Finding the biaxial strain in the (0001) plane for a target phonon-limited hole mobility at 300 K normal to the strained plane in AlInAsP (P3m1)

This search concerns AlInAsP (P3m1) and its phonon-limited hole mobility at 300 K normal to the strained plane. The target is 103.09 cm²/(V s), with a tolerance of 0.80 cm²/(V s). The setting to vary is the biaxial strain in the (0001) plane, and the runs use PBEsol in Quantum ESPRESSO 7.5. Mobilities combine HSE06 bands (VASP) with GGA electron–phonon couplings (Quantum ESPRESSO). The only settings that can be computed are -0.75, 0, +0.75 and +1.5 %.

The search starts at −0.75 %. The result is 109.85 cm²/(V s). With the starting setting at the edge of what is available and its result above the target, the search can only proceed in one direction. It moves to 0 %, where the calculation returns 105.30 cm²/(V s). The last step helped but did not go far enough. The next run, at +0.75 %, goes further. It gives 101.12 cm²/(V s). Settings 0 % and +0.75 % sit next to each other in the range. Their results bracket the target of 103.09 cm²/(V s). Yet both are outside the tolerance. We report +0.75 % as the closest, with 101.12 cm²/(V s). A linear estimate between them gives about +0.40 %.